We look for the biaxial strain in the (111) plane that brings the strain normal to the plane of Cd4Te3Se (P-43m) to −2.61 %, within 0.30 %, calculating each setting with PET-OMAD-S in UPET 0.3.1. We can only run the calculations at -3, -1.5, +1.5 and +3 %.

First setting: +1.5 %. Result: −1.32 %. So far the result is too high. We know that a crystal that is stretched in a plane usually gets thinner across it, so the next run uses +3 %. It gives −2.53 %. That meets the target: at +3 % the value is −2.53 %. This took two runs.